Objective: find the strain along [111] under uniaxial stress at which the mean nearest-neighbour distance of Na2WO4 (spinel) reaches 1.9529 Å within 0.0009 Å. Each run is a PBEsol calculation in the unnamed code. Runs are available only at the following settings: -4.5, -3, -1.5 and 0 %.

Starting at 0 %, the result is 1.9593 Å. The current result is too high. It is known that stretching a crystal usually moves its atoms apart. Accordingly, −1.5 % is chosen next. Result: 1.9531 Å. At −1.5 %, with 1.9531 Å, the condition is fulfilled, and the search ends after two runs.